To find a band gap of 4.101 eV, within 0.200 eV, among 8 crystals that contain sodium, I ran WC calculations in Elk for one candidate after another. Structural relaxation was carried out separately, with r2SCAN, prior to these calculations. The mean atomic mass of each candidate is already known and is listed below.

<table>
<tr><th>candidate</th><th>mean atomic mass (u)</th></tr>
<tr><td>NaCl (rock salt)</td><td>29.2</td></tr>
<tr><td>NaLi2Sb (Heusler)</td><td>39.7</td></tr>
<tr><td>NaI (rock salt)</td><td>74.9</td></tr>
<tr><td>NaAlGe (P4/nmm)</td><td>40.9</td></tr>
<tr><td>NaPb3 (P4/mmm)</td><td>161.1</td></tr>
<tr><td>NaF (rock salt)</td><td>21.0</td></tr>
<tr><td>NaBr (rock salt)</td><td>51.4</td></tr>
<tr><td>NaMgF3 (cubic perovskite)</td><td>20.9</td></tr>
</table>

Earlier results for crystals that contain sodium show that those with a higher mean atomic mass mostly have a smaller band gap, and this is used to guide the choice of candidates. The first candidate is NaPb3, with a calculated band gap of 0.000 eV. That is too low, so the next candidate should have a lower mean atomic mass: NaI, at 74.9 u. It gave 3.546 eV. A linear estimate from the last two points places the target near a mean atomic mass of 61.4 u. The closest remaining candidate is NaBr, at 51.4 u, which yielded 4.063 eV. With this result, the crystal sought has been found, after three runs.